A crystal with a chosen effective electron mass among crystals of space group I-4m2

To find, among 11 crystals of space group I-4m2, the one with an effective electron mass of 0.205 mₑ, within 0.020 mₑ, I calculated the candidates one by one using r2SCAN in GPAW. For the structures, I took the ones previously relaxed with PBEsol. The following table gives the minimum direct gap of all the candidates, as found in earlier calculations.

| candidate | minimum direct gap (eV) |
|---|---|
| ZrGeO4 | 3.927 |
| Ga2InP3 | 1.697 |
| Al2InP3 | 2.136 |
| AlGa2Sb3 | 0.839 |
| AlGa2As3 | 1.424 |
| BaLiGaP2 | 0.761 |
| In3As2P | 0.416 |
| AlB2PN2 | 1.488 |
| AlGa2N3 | 3.076 |
| HfTiO4 | 2.965 |
| LaAlS3 | 0.892 |

Since earlier results for crystals of space group I-4m2 show that a larger minimum direct gap mostly comes with a larger effective electron mass, I let this guide the choice.

To begin with I took HfTiO4, which gave 0.842 mₑ.

This was too high, which called for a smaller minimum direct gap. I chose In3As2P at 0.416 eV, and the result was 0.029 mₑ.

On a straight line through the previous two points the target falls at a minimum direct gap of about 0.968 eV. Taking the nearest candidate left, LaAlS3 (0.892 eV), gave 0.458 mₑ.

From a straight line through the last two results I estimated a minimum direct gap of about 0.611 eV, and BaLiGaP2, at 0.761 eV, was the closest one still untried. Its result was 0.319 mₑ.

After four runs, the search has come up empty. Going by the results so far and the rule we used to pick candidates, the crystal we want should have a minimum direct gap between 0.416 eV and 0.761 eV, but none of the untried candidates falls in that range. The closest we got was BaLiGaP2's, at 0.319 mₑ.